This search asks which of 12 films that contain hydrogen reaches an ionisation energy of 4.449 eV, with a tolerance of 0.100 eV. The calculations use r2SCAN in VASP 6.6.1 and treat the candidates one by one.

The table below lists the band gap of all candidates, taken from calculations done earlier.

```
candidate	crystal structure	film	band gap (eV)
FeHO2(100)	Pmn2_1	8.3 Å	0.60
Li4PH(001)	I4_1/a	15.1 Å	1.69
InHO2(100)	Pmn2_1	5.0 Å	1.92
NaH(001)	rock salt	14.3 Å	3.84
CaGaGeH(11-20)	P3m1	6.2 Å	0.48
H4NF(10-10)	P6_3mc	3.8 Å	6.48
SrAlSnH(11-20)	P3m1	4.5 Å	0.52
KHF2(100)	I4/mcm	8.4 Å	7.74
AgHF2(11-20)	R-3m	9.2 Å	2.22
BaH2(100)	Pnma	16.6 Å	3.22
Si2Ge2H(0001)	–	13 Å, H-capped, H at the surface	0.93
Li4HN(001)	I4_1/a	12.3 Å	1.21
```

For films that contain hydrogen, earlier results suggest that a larger band gap usually goes together with a higher ionisation energy. This gives us a useful hint about which candidate to try next.

1. Our first choice is AgHF2(11-20). Its ionisation energy turns out to be 5.976 eV.
2. The result is too high. Following our rule, we turn to SrAlSnH(11-20), which has a smaller band gap of 0.52 eV, and obtain 3.852 eV.
3. Estimate by straight line: band gap ≈ 1.00 eV. Next Si2Ge2H(0001) (0.93 eV): 4.492 eV.

Since this result falls within the tolerance, we have found the crystal that matches 4.449 eV, after three runs.